**Which biaxial strain in the (0001) plane gives Hf5C4N (R-3m) the mean nearest-neighbour distance I wanted**

I wanted to find the biaxial strain in the (0001) plane at which Hf5C4N (R-3m) has a mean nearest-neighbour distance of 2.3124 Å, give or take 0.0020 Å, and used MACE-MPA-0 in MACE 0.3.16 to get there. For this I'm restricted to runs at 0, +1.2, +2.4 and +3.6 %.

My first run was at 0 %, which gives 2.2869 Å.

The current value is too low. I went to +1.2 % because stretching a crystal usually moves its atoms apart, and that run returned 2.2990 Å.

Linearly, the last two runs point to about +2.5 %. I used +2.4 %, the nearest available setting, which comes out at 2.3118 Å.

Since this is within the tolerance, I ended the search here.

I've put every run from above into the table below, in chronological order.

\begin{tabular}{lr}
\hline
strain (\%) & mean nearest-neighbour distance (Å) \\
\hline
0 & 2.2869 \\
1.2 & 2.2990 \\
2.4 & 2.3118 \\
\hline
\end{tabular}